Among 11 crystals that contain tin, one with a longitudinal speed of sound of 7.615 km/s, within 0.100 km/s, is wanted. The calculations are done with r2SCAN+D3(BJ) in VASP, candidate by candidate.

Here are the candidates with their mean atomic mass, which is known in advance.

| candidate | mean atomic mass (u) |
|---|---|
| Si4GeSnC2 (I-4) | 41 |
| CdSnAs2 (R-3m) | 95 |
| BaCaSn2O6 (Fm-3m) | 51 |
| BaSnO3 (cubic perovskite) | 61 |
| Si2SnC (I-42d) | 47 |
| SnC (zinc blende) | 65 |
| MgSnAs2 (I-42d) | 73 |
| CdSnAs2 (P-4m2) | 95 |
| CaSnO3 (cubic perovskite) | 41 |
| CdSnAs2 (I-42d) | 95 |
| SrSnO3 (cubic perovskite) | 51 |

We can narrow the search with a trend seen in earlier results for crystals that contain tin: those with a higher mean atomic mass mostly have a lower longitudinal speed of sound.

A first calculation for MgSnAs2 gives 4.479 km/s. That is too low. Moving to a lower mean atomic mass, we take Si4GeSnC2, whose mean atomic mass is 41 u. Its result is 7.603 km/s. This result meets the tolerance, so this crystal is the one we wanted.